Determination of the biaxial strain in the (001) plane that gives Al2InN3 (I-4m2) a specified basal-plane lattice thermal conductivity at 300 K

Calculations with PET-OMat-S in UPET 0.3.1 are used to find the biaxial strain in the (001) plane at which the basal-plane lattice thermal conductivity at 300 K of Al2InN3 (I-4m2) comes to 118 W/(m K), to within 1 W/(m K). Calculations are available only at -4.5, -3, -1.5 and 0 %.

A first calculation at 0 % yields 102 W/(m K).

A value that is too low at the very edge of the range leaves only one direction open. Accordingly, -3 % is tried next, with a result of 117 W/(m K).

With this result inside the tolerance, the search is complete after two runs.